Here is a search problem. For Mg2ZnO3 (P-3m1), at which biaxial strain in the (0001) plane does the in-plane stress come to 4.8 GPa within 0.9 GPa? The runs use LDA in CP2K. For this exercise, a calculation can be done at -2.4, -1.2, +1.2 and +2.4 %, but not in between or beyond these values.

Run one is at −2.4 % and yields −10.2 GPa. The value so far is too low. Since more stretching needs more tensile stress, the next setting should be −1.2 %. It gives −4.9 GPa. Drawing a straight line through the last two points, we expect the target near +1.0 %. We run the closest setting, +1.2 %, and get 4.5 GPa. That is close enough to the target of 4.8 GPa, and we can stop.